**Progress on matching a set effective electron mass among crystals with the cubic perovskite structure**

We set out to find which of 11 crystals with the cubic perovskite structure has an effective electron mass of 0.507 mₑ, within 0.010 mₑ, calculating the effective electron mass with PBE in ABINIT for one candidate at a time.

The table below lists the minimum direct gap of the candidates, taken from calculations carried out earlier.

```
candidate  minimum direct gap (eV)
KZnF3                          5.3
CsPbCl3                        2.2
CsCaBr3                        4.6
TlPbI3                         1.4
RbZnF3                         4.9
LiZnF3                         5.3
SrTiO3                         2.2
CsPbBr3                        1.8
CsBaI3                         3.7
CsPbI3                         1.5
CsSrI3                         3.9
```

Among crystals with the cubic perovskite structure, a larger minimum direct gap has generally gone together with a larger effective electron mass in earlier results, so the search was steered accordingly. We began with CsBaI3 and obtained an effective electron mass of 0.387 mₑ. Since the value lay below the target, the next candidate was LiZnF3, which has a larger minimum direct gap of 5.3 eV, and its calculation returned 0.508 mₑ. The search therefore stopped with this crystal as the one being looked for.